Sought: the strain along [0001] under uniaxial stress that gives Mo2As2O (R-3m) a density of states near the Fermi level of 0.801 states/eV per atom ± 0.006 states/eV per atom. Method: LAK. Program: VASP 6.6.1. Calculations are available only at -1.5, 0, +1.5 and +3 %.

Starting at 0 %, the value obtained is 0.693 states/eV per atom.

This is too low. The direction of the dependence is not yet known, so a second run is made at +3 %. It gives 0.804 states/eV per atom.

This satisfies the tolerance for the target value 0.801 states/eV per atom, and the search ends after two runs.